Which of 13 crystals of three elements has an effective electron mass of 0.288 mₑ, within 0.020 mₑ? We calculate the effective electron mass one candidate at a time with PBEsol in GPAW.

For each candidate, the band gap is already known from earlier calculations:

```
candidate                 band gap (eV)
ZnIn2S4 (Ama2)                     1.25
ScIn3O6 (R3)                       2.17
MgZn5O6 (Cm)                       1.05
Ca3BiCl3 (Pm-3m)                   1.67
KAgF2 (P-3m1)                      1.62
Mg3CdO4 (Cm)                       1.34
Al2BP3 (I-4m2)                     0.72
CsBrO3 (R3m)                       3.80
KPbF3 (cubic perovskite)           2.63
Si2SeS3 (C2)                       2.60
K3SiF7 (P4/mbm)                    6.13
RbBiTe2 (R-3m)                     1.02
Na3GaF6 (Fm-3m)                    5.34
```

Earlier results for crystals of three elements show that those with a larger band gap mostly have a larger effective electron mass, and this guides the choice. We start with KAgF2, which gives 0.557 mₑ. The last value lies above the target, so the next candidate needs a smaller band gap. We choose RbBiTe2 (1.02 eV), which gives 0.137 mₑ. The linear estimate through the last two points is a band gap of 1.24 eV. The nearest candidate still open is ZnIn2S4, with 1.25 eV. The result is 0.173 mₑ. The last value lies below the target, so the next candidate needs a larger band gap. We choose Mg3CdO4 (1.34 eV), which gives 0.292 mₑ. This crystal is the one the search looks for, so it ends here.